The band gap of Mg4Zn3O7 (Cm) is to reach 2.51 eV, within 0.01 eV, by choice of the strain along [001] under uniaxial stress. Runs use PBEsol in VASP 6.6.1. No settings other than -3, -1.5, 0, +1.5 and +3 % are available for runs.

The first run, at 0 %, gives 2.46 eV. This is too low, and one run does not show which way to go. A second run at −1.5 % gives 2.51 eV. That is close enough to the target, so the search stops here.